## The density across crystals of space group P-6m2: a search for one value

We search 14 crystals of space group P-6m2 for a density of 9.878 g/cm³, within 0.400 g/cm³, calculating one candidate at a time with r2SCAN in VASP 6.6.1.

Below we list the mean atomic mass of the candidates, known beforehand.

```
candidate  mean atomic mass (u)
Ta2W3CN4                   98.1
InAg3                     109.6
Al6CuRh                    41.0
Be3InAs2P                  46.1
SrGaGe                     76.7
TaInS2                     90.0
NbCo6Mo                    67.8
Be3InSb2P                  59.5
Cu3BiAs2P                  82.9
Zr3Hf                     113.0
InBC                       45.9
Sr2IBrCl2                  75.5
TaCo4W                    100.1
ScTi7                      47.5
```

The choice follows a trend seen in earlier results for crystals of space group P-6m2. Those with a higher mean atomic mass mostly have a higher density. We begin the search with ScTi7 and obtain 4.376 g/cm³. The result falls short, so we pick TaInS2, whose mean atomic mass is higher at 90.0 u. We obtain 7.126 g/cm³. That is too low, so we turn to a crystal with a higher mean atomic mass: InAg3, with 109.6 u. It gives 9.657 g/cm³. That value matches the target, 9.878 g/cm³, and the search ends after three runs.